At which pressure does the lattice parameter b of Al4GaP5 (Imm2) equal 19.2835 Å, within 0.0060 Å? The question is answered by PET-OMAD-S calculations in UPET. The admissible settings for a run are limited to 0, 0.5, 1 and 1.5 GPa.

At 0 GPa, the first run yields 19.3252 Å.

At this stage the result was too high. It is known that pressure usually shortens the lattice parameters. Accordingly, the search moved to 0.5 GPa, where the calculated value was 19.2862 Å.

As this is within the tolerance of the target value, no further runs were made. The search required two runs.